Reaching a set ionisation energy in LaSO (Cmce) by adjusting the thickness of a film with (110) faces

At which thickness of a film with (110) faces does the ionisation energy of LaSO (Cmce) come to 4.613 eV, within 0.030 eV? Calculations with HSE06+D3(BJ) in the unnamed code answer this. These calculations start from structures that had already been relaxed with r2SCAN. No values are stored for settings other than 5.4, 8, 10.7 and 13.4 Å.

At 8 Å, the starting run gives 4.313 eV.
Too low so far. A single point cannot tell which way the value moves, so another run is made at 10.7 Å, giving 4.166 eV.
The wrong way, then. A run on the opposite side, at 5.4 Å, gives 4.623 eV.
Since this lies within the tolerance of the target, no further runs are needed.